Among 10 crystals of space group Cmmm, we look for a volume per atom of 9.7 Å³, within 0.2 Å³. The volume per atom of each candidate is calculated in turn, with LDA in Quantum ESPRESSO. Here are the candidates together with their known mean atomic mass.

| candidate | mean atomic mass (u) |
|---|---|
| TiMo | 71.91 |
| Y3InN4 | 54.70 |
| Fe2Co | 56.87 |
| NbWO4 | 56.79 |
| VWO4 | 49.80 |
| LaYRu4Si4 | 74.44 |
| NbSi | 60.50 |
| TaWO4 | 71.46 |
| VRuO4 | 36.00 |
| Mn2FeNi3 | 56.97 |

The search is guided by a trend seen in earlier results for crystals of space group Cmmm, where a higher mean atomic mass mostly goes with a larger volume per atom. Our first calculation is for Fe2Co, with a result of 10.6 Å³. That is too high, so we turn to a crystal with a lower mean atomic mass: Y3InN4, with 54.70 u. It gives 13.6 Å³. The result for Y3InN4 moved away from the target, against the rule of thumb. So mean atomic mass is not all that counts, and we carry on with the search. Since we are above the target, we move to a lower mean atomic mass. The candidate is VRuO4 (36.00 u), and it gives 9.6 Å³. This crystal meets the target of 9.7 Å³ within the tolerance, so it is the one we were looking for. The search took three runs.